# Dependence of the volume per atom of TiC (rock salt) on uniaxial strain along x

A series of PBE calculations with the unnamed code was used to identify the uniaxial strain along x at which the volume per atom of TiC (rock salt) comes to 10.29 Å³, within 0.04 Å³. Calculations are available only at the following settings: -4.88, -0.93, -0.67, 0, +0.97 and +3.52 %.

We began at 0 %, which yields 10.17 Å³. Because stretching a crystal usually gives it more volume, a value that is too low indicates on which side the target lies. The next run was therefore made at +0.97 % and yielded 10.27 Å³. The result is within the tolerance, so no further runs were required.